# Which of the crystals that contain indium has the wanted band gap

We look for a crystal with a band gap of 0.74 eV, allowing 0.09 eV. There are 15 candidates, all crystals that contain indium. The calculations use SCAN in VASP, one candidate at a time. All structures had been relaxed with PBEsol first. That is a different method from the one used here. The candidates and their known mean atomic mass are listed here.

\begin{tabular}{lrr}
\hline
candidate & structure & mean atomic mass (u) \\
\hline
GaInO3 & R-3 & 47 \\
InCuPtPb & F-43m & 145 \\
Sc2GaInSe6 & P-6m2 & 75 \\
YScAlInN4 & Cm & 41 \\
ScInN2 & P3m1 & 47 \\
Ga3In2N5 & R3m & 51 \\
In3Cu5O4 & Pm & 61 \\
InAlSb2 & P-4m2 & 96 \\
GaIn2As2P & Imm2 & 80 \\
Y2VInO7 & Cm & 41 \\
Al3GaInAs5 & Pm & 64 \\
AlIn2Sb2As & I-4m2 & 96 \\
InBSb2 & R3m & 92 \\
InCuSe2 & P3m1 & 84 \\
AgInTe2 & R-3m & 119 \\
\hline
\end{tabular}

The rule for crystals that contain indium is simple. A higher mean atomic mass mostly comes with a smaller band gap. So mean atomic mass guides the search. The calculation for InCuPtPb comes first. It gives a band gap of 0.00 eV. The result is below the target. We pick a crystal with a lower mean atomic mass. This is AgInTe2, at 119 u. It gives 0.00 eV. Below the target. The next candidate, InAlSb2, has a lower mean atomic mass of 96 u. It gives 0.71 eV. This crystal matches the target. The search ends.